### Strain along [001] under uniaxial stress and the volume per atom of Ga2Te5 (I4/m): locating a target value

The task is to find the strain along [001] under uniaxial stress at which Ga2Te5 (I4/m) has a volume per atom of 32.615 Å³. A deviation of 0.040 Å³ is allowed. Each run is a calculation with r2SCAN, done in the unnamed plane-wave code. The runs can be done at -2.4, -1.2, 0, +1.2 and +2.4 %. No other settings are possible.

Start with 0 %. The calculation returns 32.813 Å³.

The value so far is too high. We know that stretching a crystal usually gives it more volume. So the next setting is -2.4 %, on the side this points to. It gives 32.465 Å³.

Draw a straight line through the last two results. It meets the target near -1.4 %. We run at -1.2 %, the closest setting. The result is 32.634 Å³.

This value is close enough to the target of 32.615 Å³. The search stops here.